The question here is which of 14 crystals of space group P3m1 reaches a minimum optical phonon frequency of 182.4 cm⁻¹, give or take 3.0 cm⁻¹. We calculated the minimum optical phonon frequency one candidate at a time, using PET-OMat-S+D3(BJ) in UPET.

To guide the search, the table shows the known mean atomic mass of each candidate.

```
candidate    mean atomic mass (u)
Ga8Te2Se3S3                 71.63
Zn2SeS                      60.45
ZnCdO2                      52.45
AlB2SbP2                    38.72
In2TeSe                    109.05
LuCuBiI                    143.60
GaAlN2                      31.18
Ga7InTe3Se5                 86.28
GaIn3S4                     67.80
Zn3HgSe4                    89.08
Zn3HgTe4                   113.39
Zn3HgS4                     65.62
LuCuPI                      99.10
GaIn5As5P                   87.45
```

Earlier results for crystals of space group P3m1 show that those with a higher mean atomic mass mostly have a lower minimum optical phonon frequency. We used this to guide which candidate to try. The first candidate is Zn2SeS, and its minimum optical phonon frequency comes out as 43.4 cm⁻¹. The value is below the target, so we picked GaAlN2, which has a lower mean atomic mass (31.18 u). Its result is 182.4 cm⁻¹. This matches 182.4 cm⁻¹ within the tolerance, so the search is over.